Here we search for one setting. What biaxial strain in the (001) plane brings the band gap of Zn2TeS (P-4m2) to 1.76 eV? We accept any result within 0.01 eV. The runs use VASP 6.6.1 with HSEsol. A note on structures. These were relaxed with PBEsol before the calculations here. The available settings are -1.5, 0, +1.5 and +3 %. No values in between can be computed here.

First try: 0 %. This gives 1.80 eV. That is too high. One run does not tell us which way to go. So we make a second run, at −1.5 %. It gives 1.77 eV. This is close enough to the target of 1.76 eV. We stop here.